For MgSn5O6 (P4mm), the pressure is sought that gives a band gap of 0.48 eV, with a tolerance of 0.05 eV. All runs use LDA in CP2K. The structures used here come from an earlier relaxation carried out with rev-vdW-DF2. The available settings are limited to 0, 1.5, 3 and 6 GPa, and each run uses one of these.

At 0 GPa the first result is 0.62 eV. The first run used an end setting of the range and its result was too high, so only settings on one side remain. The next is 3 GPa, which gives 0.22 eV. Estimate (straight line through the last two runs): about 1.1 GPa. Next run at 1.5 GPa, nearest available. Result: 0.38 eV. At this point the search stops without success. The results for the adjacent settings 0 GPa and 1.5 GPa lie on either side of the target of 0.48 eV, but neither is within the tolerance. Setting 1.5 GPa is the closer, with 0.38 eV. Drawing a straight line between the two results gives about 0.9 GPa for the target.